**Matching a target mean nearest-neighbour distance within crystals that contain nitrogen**

Our aim is a crystal with a mean nearest-neighbour distance of 1.797 Å, within 0.020 Å, among 9 crystals that contain nitrogen. We calculate candidates one after the other with PBEsol in VASP.

For every candidate, the mean atomic mass is known in advance. The table lists it.

| candidate | mean atomic mass (u) |
|---|---|
| AlB2N3 (P-4m2) | 15.1 |
| LaSc5GaN7 (Cm) | 38.0 |
| AlGa5Sb3N3 (R3) | 65.2 |
| Al2InAs2N (I-4m2) | 55.4 |
| Sc2AlGa3N6 (P3m1) | 34.2 |
| Al6AsN5 (Cm) | 25.6 |
| Ga3PN2 (Cmc2_1) | 44.7 |
| HfMoCN (R3m) | 75.1 |
| Zr4Hf3N7 (C2/m) | 71.3 |

For crystals that contain nitrogen, earlier results show that the mean nearest-neighbour distance mostly rises with the mean atomic mass, with a higher mean atomic mass giving a larger mean nearest-neighbour distance. This steers the search.

We start with Ga3PN2, which gives 2.028 Å.

The last value lies above the target, so the next candidate needs a lower mean atomic mass. We choose Al6AsN5 (25.6 u), which gives 1.932 Å.

Too high. We therefore turn to AlB2N3, whose mean atomic mass is lower at 15.1 u, and obtain 1.661 Å.

After three runs, the search stops here. The results point to a mean atomic mass between 15.1 u and 25.6 u for the wanted crystal, yet no untried candidate lies in that interval. The nearest value comes from Al6AsN5, with 1.932 Å.